Matching a wanted change in volume per atom within point defects in crystals that contain selenium

There are 10 candidates, all point defects in crystals that contain selenium. The goal is a change in volume per atom of -0.7 %, with a tolerance of 0.1 %. Calculations use PBE+D3(BJ) in GPAW 26.7.0, one crystal at a time.

Earlier calculations give the distance to the site's neighbours of each candidate:

| candidate | crystal structure | defect | mean distance to neighbours (Å) |
|---|---|---|---|
| Nb2SeS3 | P3m1 | Br-doped, cell of 24 atoms | 2.668 |
| Mo2SeS3 | R3m | V-doped, cell of 24 atoms | 2.356 |
| Ga2SeS | P6_3mc | 25% Cl, −1.5% biaxial strain in the (0001) plane | 2.646 |
| Mo2TeSe2S | P3m1 | Sb-doped, +1.6% biaxial strain in the (0001) plane, cell of 24 atoms | 2.778 |
| Sn2Se3S | P3m1 | Sb-doped, cell of 24 atoms | 2.756 |
| NbWTe2Se2 | P-6m2 | Sb-doped, cell of 24 atoms | 2.954 |
| GaIn3Se4 | P3m1 | S-doped, cell of 32 atoms | 2.537 |
| W2Se3S | P-6m2 | I-doped, cell of 36 atoms | 2.774 |
| TaWSe2S2 | P3m1 | Bi-doped, cell of 36 atoms | 2.782 |
| Pt2SnSe6 | P-3m1 | Br-doped, cell of 36 atoms | 2.896 |

Among point defects in crystals that contain selenium, a larger distance to the site's neighbours mostly goes with a larger change in volume per atom. Earlier results show this. The choice of candidate follows it. The first candidate is Sb-doped Sn2Se3S. Its change in volume per atom comes out at 0.1 %. That is too high. The next candidate has a smaller distance to the site's neighbours: Ga2SeS with 25% Cl, at 2.646 Å. It gives 0.3 %. Against expectation, Ga2SeS with 25% Cl moved the result away from the target. The distance to the site's neighbours does not explain everything. Since the value is too high, a smaller distance to the site's neighbours is looked for. S-doped GaIn3Se4 (2.537 Å) is chosen and gives -0.7 %. This is the crystal sought. The search ends after three runs.